A chosen band gap sought among crystals that contain arsenic

Sought among 13 crystals that contain arsenic: a band gap of 0.53 eV, within 0.08 eV. Candidates are calculated one at a time with PBEsol0 in PySCF. Geometries come from a relaxation with PBEsol.

The candidates with their known mean atomic mass:

```
candidate      structure  mean atomic mass (u)
LiZnAs      half-Heusler                  49.1
AlGa3As2P2         P-4m2                  56.0
AlBAs2             P-4m2                  46.9
In2SbAs             P3m1                 106.6
CaCd2As2           P-3m1                  82.9
In4SbAs2P           Pmm2                  95.2
GaAs            wurtzite                  72.3
Al2SbAs            P-4m2                  62.7
Ga3InAs4           P-4m2                  78.0
GaInAsP           Pmn2_1                  72.6
GaAlAs2             P3m1                  61.6
AlAs         zinc blende                  51.0
In3As2P            I-4m2                  87.5
```

Previous results for crystals that contain arsenic mostly pair a higher mean atomic mass with a smaller band gap, and candidates are chosen accordingly. The first candidate, In3As2P, gives 0.99 eV. The value is above the target, so the next candidate has a higher mean atomic mass. This is In4SbAs2P (95.2 u), which gives 0.55 eV. This crystal is the one looked for, and the search ends here.